# Finding the strain along [1-100] under uniaxial stress that gives SiC (R3m) a target mean nearest-neighbour distance

The aim is to find the strain along [1-100] under uniaxial stress at which SiC (R3m) has a mean nearest-neighbour distance of 1.8890 Å (tolerance 0.0006 Å). Calculations were run with Tersoff in LAMMPS. The available settings are limited to -1.2, 0, +1.2 and +2.4 %.

Run 1 is at 0 % and gives 1.8876 Å. The current value is too low, and stretching a crystal usually moves its atoms apart. The search therefore continued with +2.4 %, which produced 1.8904 Å. On a straight-line estimate the target falls at about +1.2 %, so the next run is at the nearest setting, +1.2 %. It gives 1.8890 Å. This meets the target within the tolerance, and the search finished after three runs.

For reference, the runs are summarised below in the order in which they were performed.

\begin{tabular}{lr}
\hline
strain (\%) & mean nearest-neighbour distance (Å) \\
\hline
0 & 1.8876 \\
2.4 & 1.8904 \\
1.2 & 1.8890 \\
\hline
\end{tabular}